The task is to find the thickness of a film with (110) faces at which NiCuSi (half-Heusler) has a work function of 4.757 eV, within 0.003 eV, using PBEsol in VASP. Calculations are available only at 3.8, 5.7, 7.6 and 9.5 Å.

The first result, at 9.5 Å, is 4.780 eV. At the first setting, which lies at one end of those available, the value is too high. It follows that the next candidate is 7.6 Å. This run gives 4.757 eV. This meets the target of 4.757 eV within the tolerance after two runs.